# The longitudinal speed of sound across crystals of space group R3 and the choice of a candidate

The task is to identify, among 10 crystals of space group R3, a crystal whose longitudinal speed of sound equals 4.39 km/s within 0.10 km/s. Calculations are performed with MACE-MPA-0+D3(BJ) in MACE 0.3.16 for one candidate at a time.

The following table lists the mean atomic mass of each candidate, which is already known.

\begin{tabular}{lr}
\hline
candidate & mean atomic mass (u) \\
\hline
Lu3YO6 & 71.0 \\
Li2TaSbO6 & 41.3 \\
CsLiNb2O6 & 42.2 \\
La2TiBiO6 & 63.1 \\
Zn4SiGeSn2O12 & 39.6 \\
Li2TaPO6 & 32.2 \\
AlFeBi2O6 & 59.7 \\
Li2TaAsO6 & 36.6 \\
AlGa2InO6 & 37.7 \\
ScGa3O6 & 35.0 \\
\hline
\end{tabular}

In earlier results for crystals of space group R3, those with a higher mean atomic mass have mostly shown a lower longitudinal speed of sound, and the selection of candidates relies on this.

As the first candidate we take AlFeBi2O6. Its longitudinal speed of sound comes out at 4.72 km/s. Since the result lies above the target, we turn to a crystal with a higher mean atomic mass, namely La2TiBiO6 at 63.1 u. It gives 4.39 km/s. Since the value falls inside the tolerance, the search ends here with this crystal as the one sought.